# Searching among crystals that contain gallium for a given Young's modulus

The goal is a Young's modulus of 66.1 GPa, to within 7.0 GPa, among 12 crystals that contain gallium. Candidates are calculated one after another with PBEsol in the unnamed code.

For every candidate, the formation energy is already available from previous calculations and is listed below.

```
candidate,structure,formation energy (eV/atom)
ScGaO3,C2/m,-2.7800
GaIn3Sb4,Pmm2,-0.0750
AlGa3Te2S4,Cm,-0.6457
YGaN2,R-3m,-0.8973
AlGa2In3N6,P3m1,-0.3423
Ga2InSb3,C222,-0.0932
Ga4AsP3,Amm2,-0.3783
Al2GaSbAs2,P3m1,-0.2555
LaAl2GaO6,R3,-2.8067
Ga7BN8,Pm,-0.5961
Al3Ga3SbAs5,P3m1,-0.3231
YSc2Ga2N5,R-3m,-1.1869
```

In earlier results for crystals that contain gallium, formation energies and Young's moduli mostly move in opposite directions: a higher formation energy, a lower Young's modulus. The selection follows this trend. First run: Ga4AsP3, giving 125.4 GPa. The value exceeds the target, so the next candidate has a higher formation energy. GaIn3Sb4, at -0.0750 eV/atom, gives 55.9 GPa. A straight line through the last two results gives a target formation energy of about -0.1195 eV/atom. Ga2InSb3, at -0.0932 eV/atom, is the closest one left and yields 65.2 GPa. This crystal is the one sought, and the search ends here.